Which of 9 crystals of space group Pmm2 that contain nitrogen has a bulk modulus of 108.57 GPa, within 7.00 GPa? We calculate the bulk modulus for one candidate at a time with PET-MAD-S 1.6 in UPET. Earlier calculations give the volume per atom of each candidate, as listed below.

```
candidate   volume per atom (Å³)
TaMoN2                     10.43
NbMo3C2N2                  10.51
Ti2Ta2CN3                  10.25
WMoSiN                     12.76
TiMoN2                      9.82
AlGaInN3                   12.28
TiWCN                      10.20
Ga2In2AsN3                 15.87
AlGaBiN                    19.38
```

The search draws on earlier results for crystals of space group Pmm2 that contain nitrogen, which show that a larger volume per atom mostly comes with a lower bulk modulus.

First, we calculate TiWCN and obtain 280.94 GPa.

The result lies above the target. We move to a larger volume per atom and take Ga2In2AsN3 (15.87 Å³), which yields 121.86 GPa.

This is too high, so the next candidate has a larger volume per atom: AlGaBiN, at 19.38 Å³. It gives 73.05 GPa.

This concludes the search with no crystal found. The data collected so far, together with the rule that steers the search, require volume per atom between 15.87 Å³ and 19.38 Å³ for a crystal at 108.57 GPa. None of the remaining candidates meets this condition. The closest case is that of Ga2In2AsN3, at 121.86 GPa, and the search stops after three runs.